For LaInSb (I4_1md), the pressure is adjusted until the volume per atom comes to 30.4 Å³, within 0.1 Å³. The volume per atom is calculated with r2SCAN in the unnamed plane-wave code. Runs are available only at 0, 0.5, 1, 1.5 and 2 GPa.

At 0 GPa, the first run gives 31.2 Å³. The last result was too high. The next setting was chosen on the side indicated by a known effect. That effect is that pressure lowers the volume per atom. With 0.5 GPa, the value is 30.9 Å³.

From a straight line through the last two runs, the target lies at about 1.33 GPa. At 1.5 GPa, the nearest setting, the result is 30.4 Å³. The search finished after three runs. The last result is within the tolerance.